Tuning the band gap of GaAlAs2 (P3m1) by biaxial strain in the (0001) plane

Sought: the biaxial strain in the (0001) plane that gives GaAlAs2 (P3m1) a band gap of 0.60 eV ± 0.02 eV. Method: PBEsol. Program: GPAW 26.7.0. Calculations are available only at -2, -1, 0, +1 and +2 %.

An initial calculation at 0 % gives 0.71 eV. The value exceeds the target. One run does not show which way to go, so the next is at -1 %, giving 0.80 eV.

By a linear estimate from the two latest runs, the target lies at about +1.2 %. The run is made at +1 %, the nearest possible setting, and gives 0.60 eV. This satisfies the tolerance for the target value 0.60 eV, and the search ends after three runs.